The target is a Young's modulus of 154.21 GPa, with a tolerance of 5.00 GPa, and the candidates are 13 crystals of space group Cm. Their Young's modulus is calculated one by one with PET-OMat-S+D3(BJ) in UPET. The following table collects the mean nearest-neighbour distance of every candidate, taken from earlier calculations.

| candidate | mean nearest-neighbour distance (Å) |
|---|---|
| Ga5InP6 | 2.37 |
| ZrHf2Se2S4 | 2.56 |
| WMoO4 | 2.05 |
| Bi6Te3Se4S2 | 2.90 |
| MgCd5SeS5 | 2.52 |
| Ti3VO8 | 1.85 |
| ScSb3Te2Se4 | 2.81 |
| Mg5PbTe2Se4 | 2.62 |
| BiSb3Te3S3 | 2.85 |
| Cs6ZnSnSe6 | 2.92 |
| Bi4AsTe3SeBr | 2.94 |
| Cd4HgTeSe4 | 2.67 |
| GaIn4P5 | 2.47 |

Among crystals of space group Cm, earlier results show that those with a larger mean nearest-neighbour distance mostly have a lower Young's modulus. This trend guided the choice of candidates.

Starting with GaIn4P5, the calculated Young's modulus is 86.69 GPa. Since the result lies below the target, the next candidate should have a smaller mean nearest-neighbour distance. This is WMoO4, with 2.05 Å, and its calculation gives 146.58 GPa. This is too low, so a crystal with a smaller mean nearest-neighbour distance is tried next: Ti3VO8, whose mean nearest-neighbour distance is 1.85 Å. It gives 156.32 GPa. This value meets the target within the tolerance, so this crystal is the one being looked for.